This page records a search among 10 crystals of space group P4mm that contain nitrogen for a volume per atom of 10.6 Å³, with a tolerance of 0.2 Å³. Each candidate is calculated in turn with PBEsol in the unnamed code. We already have the mean atomic mass for all the candidates. It is given in the table below.

```
candidate  mean atomic mass (u)
V2CrWN2                      61
Ta2CrRuN2                    90
Zr2TaWN2                     96
Hf2CrWN2                    103
HfTi2MoN4                    53
Nb2CrWN2                     75
TiNbCN                       42
Hf2TaWN2                    125
HfTi2RuN4                    54
Ta2CrWN2                    104
```

Previous results for crystals of space group P4mm that contain nitrogen point to a trend: a higher mean atomic mass mostly comes with a larger volume per atom. The search follows this trend. The first candidate is HfTi2MoN4, and its volume per atom comes out as 10.0 Å³. Since the value is too low, a crystal with a higher mean atomic mass comes next. That is V2CrWN2, at 61 u, and it yields 10.2 Å³. The linear estimate from the last two results is a mean atomic mass of about 77 u. The closest remaining candidate is Nb2CrWN2, at 75 u, which gives 11.6 Å³. Outcome: no match. The mean atomic mass being sought should lie between 61 u and 75 u, judging by the results and the rule behind the search, yet no untried candidate has a mean atomic mass in that interval. The best we managed was 10.2 Å³, for V2CrWN2.